We searched among 11 crystals with the Heusler structure that contain gold for one with a lattice parameter a of 6.55 Å, within 0.03 Å, calculating the lattice parameter a of one candidate at a time with LDA in GPAW 26.7.0.

For every candidate, the mean atomic mass had been known beforehand. The table below gave it.

```
candidate,mean atomic mass (u)
Li2AgAu,80
TiGaAu2,128
Li2AuBi,105
Zn2AgAu,109
LiAuPd2,104
Li2AuPd,79
AuHgPd2,153
Al2AuPd,89
HfAu2Sn,173
Y2AgAu,121
InAuPd2,131
```

Among crystals with the Heusler structure that contain gold, earlier results showed that the lattice parameter a was mostly larger where the mean atomic mass was higher. The search followed this trend.

1. Starting with Y2AgAu, we found a lattice parameter a of 7.04 Å.
2. Since the last result was too high, a candidate with a lower mean atomic mass was taken. For Li2AuPd (79 u), 5.91 Å was obtained.
3. The linear estimate from the last two runs was a mean atomic mass of about 103 u. Among the crystals left, LiAuPd2, at 104 u, was nearest, and its calculation gave 6.15 Å.
4. Since the value was below the target, the search moved to a higher mean atomic mass with Zn2AgAu, at 109 u, which gave 6.17 Å.

After four runs, the search was stopped. The results gathered and the guiding rule placed the mean atomic mass of the wanted crystal between 109 u and 121 u, but no remaining candidate had a value there. Of the crystals computed, Zn2AgAu came closest, with 6.17 Å.